### Finding the share of Cu replaced by Au that gives MgCuSn (half-Heusler) the wanted volume per atom

The question was at which share of Cu replaced by Au the volume per atom of MgCuSn (half-Heusler) comes to 22.3 Å³, within 0.1 Å³. I answered it by calculations with PET-MAD-S 1.6 in UPET 0.3.1. Please keep in mind that the runs are restricted to 0, 25, 50, 75 and 100 %.

The starting point was 75 %, where the result was 21.6 Å³.
Since the value was too low and the direction was not yet known, I made a second run at 100 %, obtaining 22.3 Å³.
As this is within the tolerance, no further runs were needed. The search took two runs in total.